## Finding the strain along [0001] under uniaxial stress that gives MoSeS (P-6m2) a chosen volume per atom

We want the strain along [0001] under uniaxial stress that brings the volume per atom of MoSeS (P-6m2) to 18.41 Å³. A deviation of up to 0.02 Å³ is accepted. The runs use SevenNet-l3i5+D3(BJ), in SevenNet. We can only run the calculations at -1, -0.5, 0, +0.5 and +1 %.

The first run is at +1 %. It gives 18.66 Å³. The result so far is too high. Physics gives a guide here: stretching a crystal usually gives it more volume. Following it, we choose 0 % and obtain 18.49 Å³. Fit a straight line to the last two points. It meets the target at about -0.47 %. So the next run is at -0.5 %, the nearest setting, and gives 18.41 Å³. This is within the tolerance, so the search ends.